Which of these 8 crystals that contain ruthenium has a maximum zone-centre phonon frequency without LO shift of 239.65 cm⁻¹, within 7.00 cm⁻¹? I calculate the maximum zone-centre phonon frequency without LO shift one candidate at a time, with PET-MAD-S 1.6+D3(BJ) in UPET 0.3.1. I already have the mean atomic mass for each candidate. It is listed here:

```
candidate     structure  mean atomic mass (u)
RuSb2              Pnnm                   115
GaRu2P             P2_1                    76
RuAs2              Pnnm                    84
SrRu2O6           P-31m                    43
Ru4SiGe3             R3                    81
TaRuP      half-Heusler                   104
RuP2               Pnnm                    54
RuSi              P2_13                    65
```

Previous results for crystals that contain ruthenium link mean atomic mass and maximum zone-centre phonon frequency without LO shift. Those with a higher mean atomic mass mostly have a lower maximum zone-centre phonon frequency without LO shift, and I choose on that basis. I start with SrRu2O6. Its maximum zone-centre phonon frequency without LO shift comes out at 659.90 cm⁻¹. The result is above the target, so the next pick has a higher mean atomic mass. That is RuSb2, with 115 u, and it gives 243.40 cm⁻¹. This is the crystal I was looking for.